Calculations with PBE in VASP are used to find the share of Te replaced by Se at which IrTe2 (C2/m) has a mean nearest-neighbour distance of 2.653 Å, to within 0.009 Å. No settings other than 0, 16.7, 50, 83.3 and 100 % were considered in the runs.

Starting at 100 %, a value of 2.483 Å is obtained.

Since the value at the extreme setting was already too low, the search is limited to the settings on one side. 50 % is tried next and gives 2.565 Å.

The change was in the right direction but too small. A run further on, at 16.7 %, gives 2.620 Å.

The direction was correct, though the target was not yet reached. At 0 %, further along, 2.657 Å is obtained.

With this, the tolerance is satisfied. In total, four runs were made.